Calculations with PBE in SIESTA are used to find which of 9 films with (0001) faces has a net spin moment per atom of 2.312 μB to within 0.060 μB, treating one candidate at a time. Values of the density of states near the Fermi level from earlier calculations are available for all candidates and are collected below.

| candidate | crystal structure | film | DOS within 0.2 eV of the Fermi level (states/eV per atom) |
|---|---|---|---|
| NiIr2(0001) | CdI2 type | 6.4 Å | 1.6 |
| Fe4CoNi2(0001) | R-3m | 11.5 Å | 0.9 |
| Co2Rh(0001) | – | 12 Å, Rh at the surface | 1.1 |
| Ni(0001) | hcp | 18.4 Å | 2.0 |
| FeCo2(0001) | CdI2 type | 18.5 Å | 1.2 |
| Fe3Co2(0001) | R-3m | 12.3 Å | 0.8 |
| Al3Fe2(0001) | – | 12 Å, Fe at the surface | 1.1 |
| Co(0001) | – | 12 Å, Co at the surface | 0.8 |
| Mn3Sn(0001) | P6_3/mmc | 8.6 Å | 1.1 |

The choice of the next candidate is guided by earlier results for films with (0001) faces, in which a higher density of states near the Fermi level is mostly accompanied by a smaller net spin moment per atom.

The first candidate is Fe4CoNi2(0001), with a calculated net spin moment per atom of 2.081 μB. Because the result lies below the target, the choice falls on a crystal with a lower density of states near the Fermi level, namely Fe3Co2(0001) (0.8 states/eV per atom). The calculated value is 2.312 μB. The crystal thus meets the target of 2.312 μB, and the search concludes.